### Searching films that contain carbon for a given ionisation energy

This part of the data set asks which of 12 films that contain carbon has an ionisation energy of 3.61 eV, within 0.08 eV. The ionisation energy is calculated for one candidate at a time with PBE in VASP 6.6.1. The following table collects the band gap of the candidates, as found in earlier calculations.

| candidate | crystal structure | film | band gap (eV) |
|---|---|---|---|
| Na4ZrCO6(100) | C2 | 9.3 Å | 2.849 |
| Sc2SeC(11-20) | R-3m | 7.0 Å | 0.741 |
| HgSnCO(11-20) | R3m | 7.2 Å | 0.661 |
| Li2CO3(001) | C2/c | 11.5 Å | 5.012 |
| CaMgC4(010) | Cm | 3.7 Å | 3.222 |
| SnC(110) | zinc blende | 5.4 Å, H-capped | 2.358 |
| Si3Ge5C2(010) | Cm | 7.3 Å | 0.331 |
| NbGaC2(10-10) | P6_3mc | 5.9 Å | 0.232 |
| Si2C(100) | Imm2 | 6.4 Å | 0.327 |
| KCaCO3F(11-20) | P-6m2 | 5.2 Å | 3.839 |
| Al8SiGeC4(11-20) | – | 7 Å, Ge at the surface | 0.273 |
| TiSiC2(11-20) | P6_3mc | 6.4 Å | 0.709 |

Within films that contain carbon, previous results show a link between the two properties: a larger band gap mostly means a higher ionisation energy. The next candidate is chosen with this in mind.

For the first candidate, Na4ZrCO6(100), the calculation gives 4.35 eV. Too high, so the next choice is Sc2SeC(11-20), whose band gap is smaller (0.741 eV). The result is 3.99 eV. To bring the result down, the search picks a crystal with a smaller band gap: NbGaC2(10-10) (0.232 eV). It gives 3.58 eV. This is the crystal that was looked for, found after three runs.